Calculations with r2SCAN in VASP determine the share of Zn replaced by Mg at which Zn6TeSe3S2 (Pm) has a lattice parameter b of 4.1516 Å, to within 0.0100 Å. Runs are available only at 0, 16.7, 50, 83.3 and 100 %.

Starting at 100 %, the calculation gives 4.1915 Å. Run one sat at the edge of the available settings and came out too high. With one side left to search, 83.3 % is next. Result: 4.1559 Å. The result lies within tolerance. Total: two runs.